# Searching crystals that contain aluminium for a target bulk modulus

The question is which of 8 crystals that contain aluminium has a bulk modulus of 59.2 GPa, within 2.0 GPa. I calculated candidates one at a time using EAM in LAMMPS.

The table below gives the mean nearest-neighbour distance of each candidate, taken from earlier calculations.

```json
[
  {"candidate": "Al5Ni (P2/m)", "mean nearest-neighbour distance (Å)": 2.63},
  {"candidate": "Al8Co3Ni (Pm-3m)", "mean nearest-neighbour distance (Å)": 2.43},
  {"candidate": "Al4Pt (I4/m)", "mean nearest-neighbour distance (Å)": 2.79},
  {"candidate": "Al2Pb (CdI2 type)", "mean nearest-neighbour distance (Å)": 2.92},
  {"candidate": "Al3Cu4 (C2/m)", "mean nearest-neighbour distance (Å)": 2.58},
  {"candidate": "Al5Ag2 (R-3m)", "mean nearest-neighbour distance (Å)": 2.86},
  {"candidate": "AlCu5 (P2/m)", "mean nearest-neighbour distance (Å)": 2.55},
  {"candidate": "AlPtMo6 (P-4m2)", "mean nearest-neighbour distance (Å)": 2.60}
]
```

Among crystals that contain aluminium, a larger mean nearest-neighbour distance has mostly gone with a lower bulk modulus in earlier results, so I let that guide which candidate to try.

The search starts at Al5Ag2, whose bulk modulus is 87.4 GPa. Since the result is above the target, I picked Al2Pb, with a larger mean nearest-neighbour distance of 2.92 Å. Its result is 58.8 GPa. That matches the target of 59.2 GPa within the tolerance, so this crystal is the one, found after two runs.